### Finding the strain along [100] under uniaxial stress at which KInSeO (Pmm2) reaches a given uniaxial stress

At which strain along [100] under uniaxial stress does the uniaxial stress of KInSeO (Pmm2) come to −1.043 GPa, within 0.200 GPa? This is found out here by a series of calculations with PBEsol, carried out in VASP. Calculations can be run only at the following settings: -2.4, -1.2, +1.2 and +2.4 %.

At +2.4 %, the first run gives 1.811 GPa. So far the result is too high. It is known that more stretching needs more tensile stress. Accordingly, +1.2 % is tried next, and 0.918 GPa is obtained. A straight line through the last two runs reaches the target at about −1.4 %. The nearest setting available is −1.2 %, where −0.925 GPa is obtained. The result is close enough to the target, −1.043 GPa, and no further runs are needed. In total, three runs were made.